## Finding a target minimum direct gap among crystals of three elements

Which of the 16 crystals of three elements reaches a minimum direct gap of 1.54 eV, within 0.10 eV? The candidates are calculated in turn with r2SCAN+D3(BJ)-ATM, using the unnamed plane-wave code.

The following table gives the volume per atom of the candidates, as obtained in earlier calculations.

```
candidate          volume per atom (Å³)
Sn2SeS3 (Cm)                      24.11
SiGeO4 (Cmmm)                      8.49
Zn5Se2S3 (R3m)                    20.58
HfTiS4 (P-3m1)                    20.97
CuScO2 (P6_3/mmc)                 12.61
AlGaO3 (C2/m)                      9.96
HfSn3O8 (C222)                    13.68
CuSbCl4 (C2/m)                    24.84
Mg3ZnTe4 (P-43m)                  32.00
Li5NCl2 (R-3m)                    13.21
WMo3S8 (Cm)                       18.14
W2SeS3 (C2/m)                     18.90
Ca2Ge3O8 (C2/m)                   11.55
ZrTi3O8 (Cm)                      12.57
Zn3BeS4 (P-43m)                   17.99
SrCaO2 (P4/mmm)                   15.44
```

Among crystals of three elements, a larger volume per atom has mostly been found together with a smaller minimum direct gap in earlier results. The search makes use of this.

1. The first candidate is HfSn3O8, and its minimum direct gap comes out as 3.27 eV.
2. This is too high, so a crystal with a larger volume per atom is chosen next: Sn2SeS3, with a volume per atom of 24.11 Å³. It gives 1.57 eV.

The result falls within the tolerance, and the search among the crystals stops here after two runs.